## A target effective hole mass among crystals that contain yttrium

Among 12 crystals that contain yttrium, we look for one with an effective hole mass of 0.716 mₑ, within 0.040 mₑ. Each candidate is calculated in turn, using PBEsol in GPAW. The crystal structures had been relaxed beforehand with a different method, PBE. The minimum direct gap of each candidate is known from earlier calculations and is listed below.

| candidate | structure | minimum direct gap (eV) |
|---|---|---|
| YTaPb2O6 | Amm2 | 3.04 |
| Cs2YAgCl6 | Fm-3m | 3.98 |
| Y3Sc2InN6 | P3m1 | 0.99 |
| YSc2GaN4 | P4mm | 0.44 |
| YScAl2N4 | Pmm2 | 0.88 |
| Y3Sc2GaN6 | P3m1 | 0.98 |
| YAlGaN3 | Cm | 2.49 |
| BaCaYPO6 | F-43m | 4.26 |
| YGa2N3 | P3m1 | 1.46 |
| Y2ScInN4 | Pmmm | 0.60 |
| YInN2 | P4/nmm | 0.75 |
| YIn4N5 | I4/m | 0.62 |

Among crystals that contain yttrium, a larger minimum direct gap has mostly gone together with a larger effective hole mass in earlier results, and we use this to choose.

We calculate YSc2GaN4 first and obtain 0.353 mₑ.

Too low. The next candidate, YGa2N3, has a larger minimum direct gap (1.46 eV) and gives 2.413 mₑ.

Fitting a straight line to the last two results gives a minimum direct gap of about 0.62 eV for the target. The best match left is YIn4N5, with 0.62 eV, and it gives 0.563 mₑ.

A linear estimate based on the last two results suggests a minimum direct gap of about 0.69 eV. We therefore calculate YInN2, whose minimum direct gap of 0.75 eV is the nearest remaining, and find 0.711 mₑ.

This is the crystal we were looking for, and the search ends here.